We search 9 crystals that contain arsenic for one with a band gap of 0.665 eV to within 0.050 eV. Candidates are calculated one after another using PBEsol in Elk 10.4.9. The calculations start from structures that had been relaxed with PBE.

For all candidates, the mean atomic mass is known in advance, as given in the following table.

```
candidate    structure  mean atomic mass (u)
BAs        zinc blende                 42.87
Al4AsP3          P-4m2                 34.47
In3As2P           P3m1                 87.55
In2SbAs            R3m                106.58
Al2AsP            P3m1                 39.96
Al2AsP           P-4m2                 39.96
Ga2AsP            P3m1                 61.34
GaInAsP             Pm                 72.61
In2AsP            P3m1                 83.88
```

Earlier results for crystals that contain arsenic show that those with a higher mean atomic mass mostly have a smaller band gap. This tendency guides the choice among the candidates. A first calculation for Al2AsP (P3m1) yields 1.619 eV. Since the result is too high, the next candidate should have a higher mean atomic mass. We choose GaInAsP, with 72.61 u, and obtain 0.000 eV. A linear estimate from the last two results places the target near a mean atomic mass of 59.20 u. The closest remaining candidate is Ga2AsP (61.34 u), which yields 0.638 eV. The search thus ends with this crystal, which meets the target within the tolerance.